Screening of crystals that contain tungsten by density

This entry records a search among 13 crystals that contain tungsten for one with a density of 9.4 g/cm³, to within 0.4 g/cm³. Candidates are calculated one after another using PBEsol in the unnamed plane-wave code.

As a guide, the mean atomic mass of each candidate is tabulated below.

| candidate | structure | mean atomic mass (u) |
|---|---|---|
| V6WN7 | R-3 | 42.0 |
| WSiGe | Cm | 94.9 |
| V2WO6 | P4_2/mnm | 42.4 |
| HfV2WO8 | Cmm2 | 49.4 |
| NiPdW2 | Pmmm | 133.2 |
| WB4 | Immm | 45.4 |
| BaW2O6 | C2/m | 66.8 |
| Ta2W3 | R-3m | 182.7 |
| WMo2TeO12 | P4 | 43.5 |
| VW2N3 | P-6m2 | 76.8 |
| CrWMoTeS12 | P4 | 52.8 |
| Ta2NbWO8 | Imm2 | 63.9 |
| VWCO | R3m | 65.7 |

For crystals that contain tungsten, previous results indicate that the density is mostly higher when the mean atomic mass is higher. This is used to order the candidates.

Starting with WSiGe, the result was 11.2 g/cm³. The result exceeds the target. The next candidate is therefore VW2N3, whose mean atomic mass is lower at 76.8 u. Its result was 13.4 g/cm³. The result for VW2N3 moved away from the target, contrary to the rule of thumb. The mean atomic mass is evidently not the sole factor. The search continues. As the value is too high, the search moved to a lower mean atomic mass, choosing V2WO6 (42.4 u). The calculation gave 6.9 g/cm³. Drawing a straight line through the previous two results pointed to a mean atomic mass of about 55.6 u. Among those left, CrWMoTeS12 (52.8 u) was closest. Its result was 3.4 g/cm³. For CrWMoTeS12, the result moved in the wrong direction. This shows that the mean atomic mass is not all that matters. The search continues with the remaining candidates. As the value is too low, the search moved to a higher mean atomic mass, choosing VWCO (65.7 u). The calculation gave 10.7 g/cm³. The straight line through the two latest results met the target at a mean atomic mass of about 63.4 u, and Ta2NbWO8, at 63.9 u, was the nearest candidate left. It gave 9.2 g/cm³. The result matches the target of 9.4 g/cm³, so this is the crystal that was looked for. The search took six runs.